Here's a search for the biaxial strain in the (0001) plane at which NbAl10W (P312) has a volume per atom of 15.89 Å³ (tolerance 0.03 Å³). All runs are PBEsol, done in VASP 6.6.1. For reference, the setup only allows runs at -1.5, -0.75, 0, +0.75 and +1.5 %.

At 0 %, the first calculation comes out at 15.57 Å³.

The value so far is too low. Since stretching a crystal usually gives it more volume, the next setting to try is +1.5 %, which gave 15.91 Å³.

That sits within the tolerance of the target, so no further runs are needed. Total: two runs.